**Screening crystals of space group R-3m for a target elastic constant C33**

For 14 crystals of space group R-3m, the elastic constant C33 is calculated with PET-OMat-S in UPET, candidate by candidate, until one reaches 249.8 GPa within 10.0 GPa. Earlier calculations provide the mean nearest-neighbour distance for the candidates as follows.

\begin{tabular}{lr}
\hline
candidate & mean nearest-neighbour distance (Å) \\
\hline
TaCrN2 & 2.1059 \\
Cd2AsCl & 2.8435 \\
CoPd2RuSi8 & 2.3942 \\
Hf2Ni3S2 & 2.3498 \\
Ti2NiRuSi2 & 2.4396 \\
Ni3Sb & 2.4754 \\
YSc2Al2N5 & 2.1887 \\
Ni2PtSi4 & 2.3668 \\
Al2Co2Ag & 2.5347 \\
In2SeN & 2.5719 \\
Zr2Ru3N5 & 2.1626 \\
Ti4NbN5 & 2.1336 \\
Co4RuSi10 & 2.3190 \\
ZrTa6C7 & 2.2428 \\
\hline
\end{tabular}

The choice of candidate follows a trend from earlier results for crystals of space group R-3m: where the mean nearest-neighbour distance is larger, the elastic constant C33 is mostly lower.

For Ti4NbN5, the first candidate, the result is 424.7 GPa.

Since the value is above the target, a crystal with a larger mean nearest-neighbour distance is chosen next. This is Ti2NiRuSi2, at 2.4396 Å, and it gives 214.2 GPa.

Linear estimate from the last two results: a mean nearest-neighbour distance of about 2.3878 Å. Nearest candidate left: CoPd2RuSi8, with 2.3942 Å, giving 189.7 GPa.

Against expectation, CoPd2RuSi8 moves the result away from the target. Since mean nearest-neighbour distance does not account for everything, the search proceeds. With the value too low, Co4RuSi10 follows, with a smaller mean nearest-neighbour distance of 2.3190 Å. It yields 253.4 GPa.

With this value inside the tolerance, the crystal is the one sought, and the workflow finishes after four runs.